This part records a search among 10 crystals that contain gallium for a band gap of 0.91 eV, within 0.10 eV. Each candidate was calculated on its own with RPBE in SIESTA. The geometries were relaxed with PBEsol in a separate step before I ran these calculations.

The table below gives the known mean atomic mass of every candidate.

| candidate | structure | mean atomic mass (u) |
|---|---|---|
| GaTlTe2 | R-3m | 132 |
| Sc2AlGa3N6 | P3m1 | 34 |
| AlGa2SbAs2 | Imm2 | 73 |
| Ga2Cd3Pt3 | Pmm2 | 133 |
| Ga2InBN4 | Cm | 40 |
| Ga3Ir | P4_2/mnm | 100 |
| ScAl2GaO6 | Pm | 26 |
| ScGaO3 | R32 | 33 |
| Ga3In2BN6 | P3m1 | 44 |
| Zn2GaInO5 | P6_3/mmc | 44 |

I chose candidates using a trend from earlier results for crystals that contain gallium. Within this group, a higher mean atomic mass is mostly accompanied by a smaller band gap. I calculated ScAl2GaO6 first. The result was 3.53 eV. The result was above the target, so the next run was AlGa2SbAs2, with its higher mean atomic mass of 73 u. It gave 0.68 eV. To bring the value up, I turned to a crystal with a lower mean atomic mass. That was Ga3In2BN6, at 44 u, which gave 0.84 eV. With this result within the tolerance, the search is over after three runs, and this is the crystal I was after.